At which number of layers does the electron affinity of MoSe2 (P6_3/mmc) reach 3.34 eV, within 0.02 eV? Calculations with HSE06@PBE in GPAW should answer this. Before the calculations, each structure was relaxed with PBE+D3(BJ). The available settings are 1, 2, 3 and 4 layers, and no others.

The first run, at 4 layers, gives 3.77 eV. Too high on the first run, at the edge of the range. Only one direction is left to search. With 3 layers, the result is 3.72 eV. Closer, but not there yet. We continue to 2 layers and get 3.62 eV. That step went the right way but not far enough, so the next run is further on, at 1 layer. It gives 3.35 eV. Close enough to the target of 3.34 eV. The search ends after four runs.